The question here is which of 11 films that contain lithium has a band gap of 4.05 eV, within 0.20 eV. We calculate the band gap for one candidate at a time with r2SCAN in the unnamed code.

For each candidate, the mean nearest-neighbour distance is already known from earlier calculations:

| candidate | crystal structure | film | mean nearest-neighbour distance (Å) |
|---|---|---|---|
| LiTaO3(11-20) | R3c | 5.2 Å | 1.860 |
| LiInO2(100) | I4_1/amd | 4.3 Å | 2.134 |
| Li2GaAu(110) | F-43m | 6.5 Å | 2.580 |
| LiAgCl2(10-10) | R-3m | 7.5 Å | 2.441 |
| Na2LiRh3O6(010) | C2/m | 9.4 Å | 2.055 |
| Li2SnF6(10-10) | P-31m | 17.5 Å | 1.963 |
| LiSiNO(100) | Pca2_1 | 13.1 Å | 1.694 |
| Li3AlGa2Se3S3(010) | Cm | 5.5 Å | 2.354 |
| Li2SnN2(11-20) | P-3m1 | 6.5 Å | 2.034 |
| Li2O(001) | Pnma | 14.6 Å | 1.906 |
| Li2TiF6(001) | P4_2/mnm | 9.1 Å | 1.880 |

In earlier results for films that contain lithium, the crystals with a smaller band gap were mostly the ones with a larger mean nearest-neighbour distance, so we use the mean nearest-neighbour distance to guide the search.

Starting with Li3AlGa2Se3S3(010), we get 2.04 eV. To bring the value up, we choose a crystal with a smaller mean nearest-neighbour distance, namely Na2LiRh3O6(010) (2.055 Å). The result is 0.18 eV. For Na2LiRh3O6(010), the value went the wrong way despite the rule of thumb. Clearly the mean nearest-neighbour distance does not tell the whole story, but we keep going. To bring the value up, we choose a crystal with a smaller mean nearest-neighbour distance, namely LiSiNO(100) (1.694 Å). The result is 4.18 eV. The result falls inside the tolerance, so this crystal is the one we were after.